We look for the pressure that brings the Fermi velocity of InPd2Ge (C222) to 6.24 ×10⁵ m/s, with a tolerance of 0.02 ×10⁵ m/s, using r2SCAN calculations in VASP. The set of available settings is limited to 0, 2.5, 5, 7.5 and 10 GPa.

At 2.5 GPa, the first calculation gives 6.14 ×10⁵ m/s. The value is too low. A second run, at 7.5 GPa, is needed to see which direction helps, and it gives 6.32 ×10⁵ m/s. A linear estimate from the last two runs puts the target at about 5.3 GPa. The nearest setting we can use is 5 GPa, giving 6.24 ×10⁵ m/s. This result is close enough to the target, so no further runs are needed.